Among 10 crystals of the Cu3Au type, we look for a crystal whose maximum zone-centre phonon frequency without LO shift equals 103.5 cm⁻¹ within 7.0 cm⁻¹. Each candidate is calculated in turn with r2SCAN in the unnamed code.

The table collects the mean atomic mass of the candidates, which we know before starting.

| candidate | mean atomic mass (u) |
|---|---|
| Ni3Si | 51 |
| NiPt3 | 161 |
| TiIr3 | 156 |
| LuPt3 | 190 |
| Ag3Au | 130 |
| AuSn3 | 138 |
| AlMo3 | 79 |
| CoNi3 | 59 |
| Fe3Pt | 91 |
| CaSn3 | 99 |

In earlier results for crystals of the Cu3Au type, the maximum zone-centre phonon frequency without LO shift is mostly lower where the mean atomic mass is higher. This guides which candidate we examine next.

The search begins with CaSn3, which yields 181.0 cm⁻¹. Since the result is too high, the next candidate has a higher mean atomic mass. For AuSn3 (138 u), we obtain 105.5 cm⁻¹. This crystal therefore matches the target of 103.5 cm⁻¹, and the search stops after two runs.